The pressure is sought at which Li2SiPb (P6_3/mmc) has a density of 4.88 g/cm³, with a tolerance of 0.01 g/cm³. Calculations with PBE in GPAW decide the question. The set of permitted settings is restricted to 0, 0.5, 1 and 2 GPa.

Run 1: at 0 GPa, result 4.60 g/cm³. The setting 1 GPa is chosen next, since the value so far is too low and pressure raises the density. The calculation at 1 GPa gives 4.75 g/cm³. A straight line through the last two runs reaches the target at about 1.87 GPa. The nearest available setting is 2 GPa, which gives 4.88 g/cm³. The deviation from 4.88 g/cm³ is within the tolerance. The search is complete after three runs.